The net spin moment per atom of crystals of space group P2/m and the search for a wanted value

The question here is which of 9 crystals of space group P2/m has a net spin moment per atom of 0.42 μB, within 0.01 μB. The net spin moment per atom is calculated with LDA in SIESTA 5.4.2, for one candidate at a time. All structures had first been relaxed with rev-vdW-DF2, and the present calculations were carried out on these relaxed structures.

The table below gives the density of states near the Fermi level of every candidate, taken from earlier calculations.

```
candidate  DOS within 0.2 eV of the Fermi level (states/eV per atom)
ReSnSe4                                                          0.8
NbFeTe4                                                          0.7
CrPtSe4                                                          0.4
CrPtS4                                                           0.4
TaFeTe4                                                          0.7
CrPtTe4                                                          0.4
CrAsSe4                                                          0.5
NbFeSe2O2                                                        0.6
TaCrTe4                                                          0.4
```

Earlier results for crystals of space group P2/m show that those with a higher density of states near the Fermi level mostly have a smaller net spin moment per atom. This guides the choice among the candidates. The first candidate is TaFeTe4, whose net spin moment per atom comes out as 0.17 μB. As the last result is too low, we move to CrAsSe4, whose density of states near the Fermi level is lower at 0.5 states/eV per atom, and obtain 0.30 μB. To raise the result, a crystal with a lower density of states near the Fermi level is chosen, namely CrPtSe4 at 0.4 states/eV per atom, and it yields 0.42 μB. This is the crystal that was sought, and the search ends here.